At what strain along [0001] under uniaxial stress does the mean nearest-neighbour distance of Al4SbP3 (R3m) come to 2.4009 Å, within 0.0020 Å? This is settled by calculations with PET-MAD-S 1.6+D3(BJ) in UPET. Runs could be performed at -2, -1, 0, +1 and +2 % and at no other settings.

The initial run at 0 % yields 2.3919 Å.

Since stretching a crystal usually moves its atoms apart and the present value is too low, +1 % is the natural next setting. It yields 2.4010 Å.

This falls within the tolerance, which concludes the search.